## Finding the pressure that gives NiSb (NiAs type) the wanted lattice parameter a

At what pressure does the lattice parameter a of NiSb (NiAs type) come to 3.877 Å, within 0.007 Å? This is settled by calculations with Quantum ESPRESSO using WC. In practice this question can only be addressed at 0, 5, 10, 15 and 20 GPa, since these are the only settings at which runs are possible.

Starting at 0 GPa, one obtains 3.927 Å.

The result so far was too high, and since pressure usually shortens the lattice parameters, the next run used 5 GPa, which gave 3.882 Å.

This lies within the tolerance, and the search ended there.